Searching films that contain nitrogen for a chosen density of states near the Fermi level

Candidate by candidate, PBE calculations in VASP test 11 films that contain nitrogen for a density of states near the Fermi level within 0.02 states/eV per atom of 0.57 states/eV per atom.

The following table collects the mean nearest-neighbour distance of each candidate, as known from earlier calculations.

| candidate | crystal structure | film | mean nearest-neighbour distance (Å) |
|---|---|---|---|
| Ti2NbN3(010) | Immm | 6.5 Å | 2.08 |
| HfTiN2(110) | P4/mmm | 11.1 Å | 2.15 |
| VMoN2(10-10) | P-3m1 | 4.9 Å | 2.03 |
| Nb3CN2(001) | Immm | 9.5 Å | 2.14 |
| Hf5C2N3(100) | R-3m | 8.3 Å | 2.14 |
| TiTaN(100) | Cmmm | 10.5 Å | 2.09 |
| TiMo3CN(100) | Imm2 | 8.5 Å | 2.06 |
| Nb2WCN2(010) | Amm2 | 13.3 Å | 2.18 |
| HfN(001) | rock salt | 13.6 Å | 2.21 |
| HfWN2(11-20) | P-6m2 | 7.4 Å | 2.12 |
| HfTiVN3(010) | Imm2 | 6.5 Å | 2.07 |

For films that contain nitrogen, earlier results link the two properties in opposite directions: where the mean nearest-neighbour distance is larger, the density of states near the Fermi level is mostly lower. That pattern steers the search.

1. Nb2WCN2(010) goes first, with a density of states near the Fermi level of 0.35 states/eV per atom.
2. Too low. We turn to HfWN2(11-20), whose mean nearest-neighbour distance is smaller at 2.12 Å, and obtain 0.56 states/eV per atom.

That matches the target of 0.57 states/eV per atom, and the search ends after two runs.